**Target in-plane stress for In2AsP (R3m): search over biaxial strain in the (0001) plane**

For In2AsP (R3m), the biaxial strain in the (0001) plane giving an in-plane stress of -1.6 GPa within 0.3 GPa is located by calculations with GFN1-xTB in tblite. Runs can be performed at -3, -1.5, +1.5 and +3 %, and at no other setting.

Run 1 is made at -3 % and gives -3.1 GPa.

It is known that more stretching needs more tensile stress. As the value was too low, the search moved to -1.5 %, and the result was -1.5 GPa. With -1.5 GPa at -1.5 %, the target of -1.6 GPa is met. In total, two runs were made.